The question is at which thickness of a film with (11-20) faces the mean nearest-neighbour distance of Cu (hcp) reaches 2.4703 Å, within 0.0007 Å. I answer it with SevenNet-l3i5 calculations in SevenNet. I can run the calculations at 3.8, 5.1, 6.4 and 7.7 Å and at no other settings.

My first run is at 7.7 Å. It gives 2.4755 Å. The first run was made at an extreme of the available settings, and the value obtained was too high. Only the settings on one side therefore remain, and 5.1 Å is taken next. It gives 2.4638 Å. Since the runs at 5.1 Å and 7.7 Å bracket the target, I run 6.4 Å in between and get 2.4708 Å. That result is close enough to 2.4703 Å, and the search ends after three runs.